### The volume per atom of MgZnCl4 (C2/m) as a function of biaxial strain in the (100) plane

At which biaxial strain in the (100) plane does the volume per atom of MgZnCl4 (C2/m) reach 21.371 Å³, within 0.050 Å³? Calculations with MACE-MPA-0+D3(BJ) in MACE are used to answer this. Calculations are available at -1.6, -0.8, 0, +0.8 and +1.6 % and at no other settings.

We begin at -0.8 %, where the calculation yields 21.282 Å³. So far the result is too low. It is known that stretching a crystal usually gives it more volume, and this points the search toward +0.8 %. The value there is 21.725 Å³. With the target between the values at -0.8 % and +0.8 %, the next setting is 0 %, lying between these two. The result is 21.507 Å³. No available setting meets the target of 21.371 Å³ within the tolerance. It lies between the results for -0.8 % and 0 %, which are neighbours, and the nearer one is -0.8 %, giving 21.282 Å³. Joining the two results by a straight line gives about -0.48 %.